Using HSE06 in the unnamed plane-wave code, we go through 11 crystals that contain ruthenium one by one, looking for a formation energy of −1.74 eV/atom within 0.07 eV/atom. The following table gives the known mean atomic mass of each candidate.

| candidate | mean atomic mass (u) |
|---|---|
| Ni2Ru2SiGe (P4mm) | 70.04 |
| Pd3RuSi8 (Pm-3m) | 53.75 |
| RuSn2 (I4/mcm) | 112.83 |
| Ta2NbRuN4 (Pmm2) | 76.49 |
| Al3NiRu2 (P4/mmm) | 56.96 |
| Ru3WO8 (Immm) | 51.25 |
| Sr2LiRuO6 (I4/m) | 37.92 |
| Ca2LiRuO6 (I4/m) | 28.42 |
| NbRuMo2 (P4/mmm) | 96.47 |
| AlRu7 (I4/mmm) | 91.81 |
| Ti2CuRu (P4/mmm) | 65.09 |

In earlier results for crystals that contain ruthenium, the ones whose mean atomic mass is higher mostly have a formation energy that is higher, so the mean atomic mass is a useful guide here. The search begins with Ni2Ru2SiGe. Its formation energy is −0.42 eV/atom. The value lies above the target, and Ca2LiRuO6, whose mean atomic mass of 28.42 u is lower, is tried next. The result is −1.75 eV/atom. With that, the crystal we were after is found, after two runs.